Which of the crystals of the CsCl type comes closest to a target density

Which of these 11 crystals of the CsCl type has a density of 8.19 g/cm³, give or take 0.30 g/cm³? One candidate at a time, AM05 calculations in Quantum ESPRESSO 7.5 answer that. Already known for every crystal is the mean atomic mass, given in the table below.

| candidate | mean atomic mass (u) |
|---|---|
| MgRh | 63.6 |
| FeRh | 79.4 |
| NbRu | 97.0 |
| AlRu | 64.0 |
| InRh | 108.9 |
| LiPt | 101.0 |
| TiCo | 53.4 |
| TaRu | 141.0 |
| CsBr | 106.4 |
| MgAu | 110.6 |
| MnAu | 126.0 |

To pick the next candidate, it helps that earlier results for crystals of the CsCl type show the density mostly rising with the mean atomic mass: a higher mean atomic mass tends to mean a higher density.

1. The first candidate is MgRh, and its density comes out as 7.16 g/cm³.
2. With the last result too low, FeRh follows (mean atomic mass 79.4 u, which is higher), and it gives 10.14 g/cm³.
3. From a linear estimate, the target should be near a mean atomic mass of 69.1 u. Among the remaining crystals, AlRu (64.0 u) is closest and gives 8.08 g/cm³.

With that, the search is over, since this crystal meets the target within tolerance.